**Screening crystals that contain indium by Debye temperature**

Goal: a Debye temperature of 399.6 K, within 20.0 K, among 11 crystals that contain indium. Method: PET-MAD-S 1.6 in UPET, applied to one candidate after another.

The mean atomic mass is available for all candidates:

```json
[
  {"candidate": "Ga2In4Sb3As3", "structure": "Cm", "mean atomic mass (u)": 99.1},
  {"candidate": "InCuAgSn", "structure": "Pm", "mean atomic mass (u)": 101.2},
  {"candidate": "AgInTe2", "structure": "R-3m", "mean atomic mass (u)": 119.5},
  {"candidate": "InC", "structure": "rock salt", "mean atomic mass (u)": 63.4},
  {"candidate": "NaInW2O8", "structure": "I-4", "mean atomic mass (u)": 52.8},
  {"candidate": "In2Au2SeS3", "structure": "C2", "mean atomic mass (u)": 99.8},
  {"candidate": "Sc2InN3", "structure": "P-3m1", "mean atomic mass (u)": 41.1},
  {"candidate": "In4AsP3", "structure": "P-43m", "mean atomic mass (u)": 78.4},
  {"candidate": "In6SbAs3P2", "structure": "Cm", "mean atomic mass (u)": 91.4},
  {"candidate": "Ga2InBi2P", "structure": "P3m1", "mean atomic mass (u)": 117.2},
  {"candidate": "Sc2AlInN4", "structure": "R3m", "mean atomic mass (u)": 36.0}
]
```

The trend holds within crystals that contain indium. Earlier results link a higher mean atomic mass to a lower Debye temperature in most cases. So the mean atomic mass guides the choice. We calculate InCuAgSn first. Its Debye temperature is 149.5 K. We are below the target. We pick a crystal with a lower mean atomic mass. That is InC, with 63.4 u, and it gives 390.9 K. This crystal is the one sought. The search took two runs.